For AlAs (zinc blende), the question was which shear strain between [110] and [001] would bring the band gap to 1.312 eV, within 0.020 eV. Runs with LDA (VWN) in FLEUR were made to settle it. We took the crystal structures as previously relaxed with PBEsol. The available settings were 0, +2.25, +4.5 and +6.75 %, and no calculations were made between or beyond them.

The search started with a run at +2.25 %, which gave 1.260 eV. Too low, but one run alone did not reveal which way to move. A run at +4.5 % followed and gave 1.122 eV. Since the last step had gone the wrong way, we tried 0 % instead, which gave 1.369 eV. The settings 0 % and +2.25 % were neighbours, and the target of 1.312 eV lay between their results. Neither result fell within the tolerance, so the search ended without a match. The closer of the two was +2.25 %, with 1.260 eV. A straight line between the two results reached the target at about +1.2 %.